### Biaxial strain in the (001) plane and the strain normal to the plane of AlNi3 (Cu3Au type)

At which biaxial strain in the (001) plane does the strain normal to the plane of AlNi3 (Cu3Au type) reach -1.19 %, within 0.20 %? r2SCAN calculations in VASP 6.6.1 answer this. The entries for this crystal cover -2, -1, +1 and +2 % and no other settings.

At +2 %, the starting point, the result is -2.53 %. The last result is too low. As a crystal that is stretched in a plane usually gets thinner across it, the next candidate is -1 %, whose run gives 1.19 %. Drawing a straight line through the last two runs puts the target near +0.9 %. The closest available setting is +1 %, which gives -1.25 %. This satisfies the tolerance. No more settings are tried.